## Locating a crystal of a given work function among films with (10-10) faces

We ask which of 10 films with (10-10) faces has a work function of 3.729 eV, within 0.080 eV, and calculate the work function one candidate at a time with r2SCAN in VASP 6.6.1.

Previous calculations supply the mean nearest-neighbour distance for each candidate, listed here.

```
candidate        crystal structure    film  mean nearest-neighbour distance (Å)
Sr(10-10)                      hcp   3.6 Å                                 4.24
NiAs(10-10)              NiAs type  15.6 Å                                 2.39
SrAg4Sb2(10-10)               R-3m   4.1 Å                                 2.81
Ta2NbP3(10-10)               P-62m  14.8 Å                                 2.50
CaCdPb(10-10)                P-62m  13.3 Å                                 3.08
HfAlNi(10-10)                P-62m   5.9 Å                                 2.51
PdIr5(10-10)                 P-3m1   9.4 Å                                 2.65
YGaPt(10-10)                 P-62m   6.3 Å                                 2.70
ZrAl2(10-10)              P6_3/mmc   9.1 Å                                 2.74
HfAl2(10-10)              P6_3/mmc   4.5 Å                                 2.70
```

Earlier work on films with (10-10) faces shows the work function mostly falling as the mean nearest-neighbour distance rises, so candidates with a larger mean nearest-neighbour distance are expected to have a smaller work function. The search starts with Sr(10-10) and yields 2.580 eV. Since the value lies below the target, we choose a smaller mean nearest-neighbour distance and calculate CaCdPb(10-10) (3.08 Å), which gives 3.091 eV. Too low. The next candidate, HfAl2(10-10), has a smaller mean nearest-neighbour distance (2.70 Å) and yields 3.885 eV. A linear estimate from the last two results suggests a mean nearest-neighbour distance of about 2.77 Å. Among those left, ZrAl2(10-10) is nearest, at 2.74 Å. Its result is 3.777 eV. The search therefore ends with this crystal after four runs.